Which of 9 crystals of two elements has a maximum zone-centre phonon frequency without LO shift of 108 cm⁻¹, within 10 cm⁻¹? We calculate the maximum zone-centre phonon frequency without LO shift for one candidate at a time, using PET-MAD-S 1.6 in UPET 0.3.1. Earlier calculations give the mean nearest-neighbour distance for each candidate. They are listed in the table below.

```
candidate	mean nearest-neighbour distance (Å)
In5Sn (R32)	3.2888
Nb3Cu (Cmmm)	2.7013
RuMo2 (I4/mmm)	2.6610
NbMo5 (Cmmm)	2.7237
BaAs (P-6m2)	2.9871
PtS (P4_2/mmc)	2.3207
V4N (Pm-3m)	2.1171
MoGe2 (I4/mmm)	2.6676
CuPt (R-3m)	2.6370
```

The choice was guided by earlier results for crystals of two elements. In that group, those with a larger mean nearest-neighbour distance mostly have a lower maximum zone-centre phonon frequency without LO shift.

For PtS, the first candidate, we get 475 cm⁻¹. Since the result is too high, we look for a larger mean nearest-neighbour distance. BaAs has 2.9871 Å. Its result is 191 cm⁻¹. Fitting a straight line to the last two results, we expect the target at a mean nearest-neighbour distance of about 3.1819 Å. The best match left is In5Sn, with 3.2888 Å. This gives 109 cm⁻¹. This result is within the tolerance, so the search is over. This is the crystal we wanted.